The biaxial strain in the (001) plane at which SrF2 (fluorite) attains a given density

The biaxial strain in the (001) plane is sought at which SrF2 (fluorite) has a density of 4.219 g/cm³, within 0.007 g/cm³, using calculations with PET-OMat-S in UPET 0.3.1. Calculations are available only at -2.4, -1.6, -0.8 and 0 %.

The search starts at 0 %, which gives 4.134 g/cm³. It is known that stretching a crystal usually lowers its density. As the current value is too low, the next run uses -1.6 % and gives 4.224 g/cm³. The result meets the target of 4.219 g/cm³ within the tolerance, so the search stops here. By interpolation between the runs, the setting for exactly 4.219 g/cm³ is about -1.511 %.